There are 10 crystals of space group I4_1/amd to choose from. We look for one with a maximum atomic spin moment of 2.5 μB, within 0.1 μB, calculating one candidate at a time with PBE in Quantum ESPRESSO.

The following table gives the mean nearest-neighbour distance of the candidates. The values come from earlier calculations.

```
candidate,mean nearest-neighbour distance (Å)
V2ZnO4,1.982
MnO2,1.891
LiFeF4,1.868
LiMnF4,1.872
LiCoF4,1.842
LiCrF4,1.884
V2AlO4,1.868
FeNi,2.511
VO2,1.923
FeB,1.968
```

Among crystals of space group I4_1/amd, a larger mean nearest-neighbour distance has in earlier results mostly gone together with a smaller maximum atomic spin moment. The search draws on this tendency.

For LiMnF4, the first candidate, the calculation yields 3.2 μB. Since the value is too high, the next candidate should have a larger mean nearest-neighbour distance. For V2ZnO4 (1.982 Å), the result is 1.3 μB. A linear estimate gives a mean nearest-neighbour distance of about 1.913 Å for the target. Of the candidates left, VO2 lies closest, at 1.923 Å. It gives 0.9 μB. The result for VO2 moved away from the target, against the rule of thumb. The mean nearest-neighbour distance is evidently not all that counts. The search continues. The next candidate, LiCrF4, has a smaller mean nearest-neighbour distance of 1.884 Å, since the last result was too low. It gives 2.4 μB. This lies within the tolerance. This crystal is the one that was sought.